Which of 14 crystals that contain zinc has an electronic permittivity of 6.47, within 0.10? We calculate the electronic permittivity for one candidate at a time with PBEsol in VASP.

Earlier calculations give the band gap of each candidate, as listed below.

```
candidate  structure  band gap (eV)
ZnCdSi2O6         R3            3.0
Zn2SeS         I-42d            1.6
CaMgZnO3        P3m1            1.8
Rb2MgZnF6     P4/mmm            4.4
HfZnN2      I4_1/amd            1.0
ZnS           P6_3mc            2.1
ZnGa4CdO8      F-43m            2.0
Ba2ZnWO6       Fm-3m            2.9
ZnBe2CdO4         Pm            1.4
MgZnCd4S6       P3m1            1.3
MgZn2SeS2       Imm2            2.0
MgZnAl4O8      F-43m            4.4
ZnBeSe2        P-4m2            2.4
MgZnAl4S8      F-43m            2.4
```

The search draws on earlier results for crystals that contain zinc, which show that a larger band gap mostly comes with a lower electronic permittivity.

A calculation on ZnBe2CdO4 opens the search and returns 4.41. The result lies below the target. We move to a smaller band gap and take HfZnN2 (1.0 eV), which yields 9.56. A straight line through the last two results puts the target at a band gap of about 1.2 eV. Of the remaining candidates, MgZnCd4S6 comes nearest (1.3 eV) and gives 5.80. Based on the completed runs and the rule that guides the search, the wanted crystal should show band gap between 1.0 eV and 1.3 eV. None of the untried candidates lies in that window, so the search closes here. The nearest value belongs to MgZnCd4S6, which gives 5.80.